This memo records a search for the pressure at which SrNiTeO (Cmcm) reaches a mean nearest-neighbour distance of 2.1856 Å, give or take 0.0020 Å. All runs use PBEsol in the unnamed plane-wave code. For this check, calculations are possible at 0, 2, 4 and 6 GPa only, and I cannot add intermediate settings.

A first calculation at 0 GPa yields 2.2228 Å. The value so far is too high. Since pressure usually brings the atoms closer together, I moved to 4 GPa, which gave 2.1963 Å. A linear estimate from the last two points puts the target near 5.6 GPa. I ran the closest setting, 6 GPa, and got 2.1854 Å. The result is within tolerance of the target, so no further runs are needed. Total: three runs.